Which biaxial strain in the (001) plane gives GaP (zinc blende) the band gap we want?

At which biaxial strain in the (001) plane does the band gap of GaP (zinc blende) reach 2.302 eV, within 0.020 eV? I answer this with GLLB-SC calculations in GPAW. Before these calculations, I relaxed the crystal structures with a different method, PBEsol. Keep in mind that the calculations cover just 0, +0.5, +1 and +1.5 %. Values in between were not computed.

I begin with 0 %, which yields 2.524 eV.

My first run already used a setting at one end of the range, and its value came out too high. That leaves only settings on one side, so I try +1 % next. It gives 2.290 eV.

That is close enough to 2.302 eV, and the search ends.